Finding the biaxial strain in the (001) plane that gives MnFe2 (C2/m) a chosen density

At which biaxial strain in the (001) plane does the density of MnFe2 (C2/m) reach 8.730 g/cm³, within 0.010 g/cm³? Calculations with PBEsol in VASP 6.6.1 answer this. Calculations are available only at -0.75, 0, +0.75 and +1.5 %.

At 0 %, the first run gives 8.911 g/cm³. +1.5 % comes next and gives 8.725 g/cm³. It was chosen because the value so far is too high and stretching a crystal usually lowers its density. The search therefore ends, since the result is within the tolerance.